At which strain along [1-100] under uniaxial stress does the density of IrSn (NiAs type) reach 12.83 g/cm³, within 0.01 g/cm³? PET-OMat-S calculations in UPET answer this. Runs are possible at 0, +1.5, +3 and +4.5 %, and at no other setting.

The first run, at +1.5 %, gives 12.92 g/cm³. We know that stretching a crystal usually lowers its density. With the current value too high, this points to +4.5 %, which yields 12.83 g/cm³. The result meets the target 12.83 g/cm³ within the tolerance, and we stop here after two runs.